The question is at which pressure the volume per atom of AlGa3B2N6 (Cm) reaches 9.15 Å³, within 0.02 Å³. I answered it with PET-OMAD-S calculations in UPET 0.3.1. Runs are only possible at 0, 4, 8 and 12 GPa, so I'll stick to those.

At 0 GPa the first calculation gives 9.32 Å³. So far the value is too high. We know that pressure lowers the volume per atom, so the next setting I tried was 4 GPa. It gave 9.15 Å³. That falls inside the tolerance, and the search took two runs in total.